Goal: find, among 11 crystals that contain lanthanum, a crystal whose elastic constant C11 is 68.64 GPa within 7.00 GPa. Calculations use SevenNet-0 in SevenNet, one candidate at a time. Known volumes per atom of the candidates, taken from earlier calculations:

```
candidate           volume per atom (Å³)
LaYAl2O6 (P-3m1)                   12.92
NaLaSn2O6 (P4/mmm)                 13.64
LaCrPO (P4/nmm)                    17.17
LaLuCO (R3m)                       16.57
Li3LaAsP (P3m1)                    18.80
LaYSc2O6 (R3)                      14.87
LaTiTeO2 (P4/mmm)                  18.68
Ca2LaSiP (P4mm)                    32.68
CaLaTiAlO6 (F-43m)                 11.37
LaZn (CsCl type)                   26.56
CsLaSn2O6 (P4/mmm)                 14.35
```

Guiding the choice: in earlier results for crystals that contain lanthanum, those with a larger volume per atom mostly had a lower elastic constant C11. The search starts with LaYAl2O6, whose elastic constant C11 comes out at 180.55 GPa. With the value too high, Li3LaAsP comes next for its larger volume per atom of 18.80 Å³, and it gives 109.01 GPa. The result lies above the target, so the search moves to a larger volume per atom. LaZn, at 26.56 Å³, gives 64.75 GPa. That matches the target within tolerance, and the search ends with this crystal.